Which of 12 crystals that contain arsenic has a density of 3.70 g/cm³, to within 0.20 g/cm³? The density is obtained candidate by candidate from PBEsol calculations in GPAW 26.7.0.

The mean atomic mass of each candidate is already known and is listed below.

| candidate | mean atomic mass (u) |
|---|---|
| AlGa2InAs4 (Pm) | 72.6 |
| AlGaInAs3 (Pm) | 72.7 |
| Ba2CuAuAs2 (P-6m2) | 114.2 |
| AlGa4As5 (Cm) | 68.0 |
| BiAsO4 (I-4) | 58.0 |
| Ca6As3P (R-3m) | 49.6 |
| Ca2AsI (R-3m) | 70.5 |
| Nb4AsP3 (C2) | 67.4 |
| GaInCdSiAs4 (I-4) | 78.1 |
| InAuAs2 (P4/mmm) | 115.4 |
| Ga4SbAs5 (I-4) | 77.5 |
| Al4SbAs2P (Pm) | 51.3 |

Among crystals that contain arsenic, a higher mean atomic mass has in earlier results mostly gone together with a higher density, and the selection follows this relation. Calculated first, Ca2AsI has a density of 3.91 g/cm³. This is too high, so a crystal with a lower mean atomic mass is taken next: Nb4AsP3, whose mean atomic mass is 67.4 u. It gives 7.03 g/cm³. Against the expected trend, Nb4AsP3 gives a result further from the target. The mean atomic mass is evidently not the only factor, and the search goes on. As the result exceeds the target, the next candidate has a lower mean atomic mass. This is Al4SbAs2P, at 51.3 u, which gives 3.59 g/cm³. This crystal is therefore the one sought, and the search ends.